**Finding a specified lattice parameter c among crystals of the WC type**

Among 14 crystals of the WC type, we seek one whose lattice parameter c equals 3.2972 Å within 0.0800 Å. The lattice parameter c is computed with LDA in Quantum ESPRESSO, for a single candidate per run.

Before the search, the mean atomic mass of each candidate is available. The values are these:

| candidate | mean atomic mass (u) |
|---|---|
| AuRu | 149.02 |
| TiCu | 55.71 |
| LaY | 113.91 |
| NbN | 53.46 |
| CdSe | 95.69 |
| NbAs | 83.91 |
| CdS | 72.23 |
| MoC | 53.98 |
| NiCu | 61.12 |
| NiPd | 82.56 |
| AlN | 20.49 |
| SiC | 20.05 |
| MoP | 63.46 |
| WP | 107.41 |

For crystals of the WC type, earlier results indicate that the lattice parameter c is mostly larger when the mean atomic mass is higher. The next candidate is chosen with this in mind. We start with NbN and obtain a lattice parameter c of 2.8400 Å. Too low. The next candidate should have a higher mean atomic mass, so we take MoP, whose mean atomic mass is 63.46 u. Result: 3.1546 Å. The last two results, on a straight line, point to a mean atomic mass of roughly 67.99 u. Among those left, CdS is closest (72.23 u). Result: 3.3418 Å. Hence this crystal is the one we set out to find, and the search ends.